Finding a crystal with a wanted density of states near the Fermi level among crystals that contain platinum

The question is which of 15 crystals that contain platinum reaches a density of states near the Fermi level of 0.99 states/eV per atom, with a tolerance of 0.04 states/eV per atom. PBEsol calculations in VASP 6.6.1 test one candidate at a time. The table lists the volume per atom for each candidate, taken from earlier calculations.

| candidate | volume per atom (Å³) |
|---|---|
| CoPtSi2 (P4/mmm) | 12.26 |
| MnNi2Pt3Ru2 (Cmmm) | 13.12 |
| Pd3PtSi4 (R3) | 14.18 |
| SrIn2Pt (Cmcm) | 23.86 |
| Al4Co2PtRu (Cmmm) | 12.46 |
| Ga2Pt (P4/mmm) | 17.67 |
| Co2Pt2GePb (P-6m2) | 15.34 |
| PtIrWMo (Pmm2) | 14.78 |
| Nb2PtRu (P4/mmm) | 15.66 |
| Zr2NiPtSi4 (Pm) | 15.51 |
| Co4NiCu2Pt (P2/m) | 11.37 |
| AlNi6Pt (P4/mmm) | 11.27 |
| GaCo2Pt2Ge (P-6m2) | 13.43 |
| PtRu9 (P-6m2) | 13.49 |
| Fe6NiPt (P4/mmm) | 11.80 |

The choice rests on earlier results for crystals that contain platinum, in which a larger volume per atom mostly comes with a lower density of states near the Fermi level. PtRu9 comes first. Its density of states near the Fermi level is 0.85 states/eV per atom. Since the value is too low, Al4Co2PtRu follows, with its smaller volume per atom of 12.46 Å³. The result is 0.36 states/eV per atom. With Al4Co2PtRu, the result moves away from the target despite its volume per atom. The rule of thumb is only a guide, and the search continues. Since the value is too low, AlNi6Pt follows, with its smaller volume per atom of 11.27 Å³. The result is 1.42 states/eV per atom. A straight line through the last two results puts the target at a volume per atom of about 11.75 Å³. Of those left, Fe6NiPt comes nearest (11.80 Å³), and it gives 0.98 states/eV per atom. It is therefore the crystal that was sought, and no further candidates need checking.